Finding the pressure that gives LiCuS (half-Heusler) a target minimum direct gap

The target here is a minimum direct gap of 2.84 eV for LiCuS (half-Heusler), accepted within 0.02 eV. Runs at different values of the pressure are calculated with HSE06 in the unnamed plane-wave code until one meets it. The crystal structures used here were relaxed beforehand with PBEsol. No run can be made at settings other than 0, 4, 8 and 12 GPa.

Starting at 0 GPa, the calculation returns 2.40 eV. Because the first run was made at an extreme setting and came out too low, every remaining choice lies on one side of it. The workflow therefore moves to 4 GPa, and this run returns 2.57 eV.

From the last two runs, a linear estimate puts the target at about 10.4 GPa. The run is made at 12 GPa, the nearest available setting, and gives 2.85 eV. With this result inside the tolerance, the workflow stops, having used three runs in total.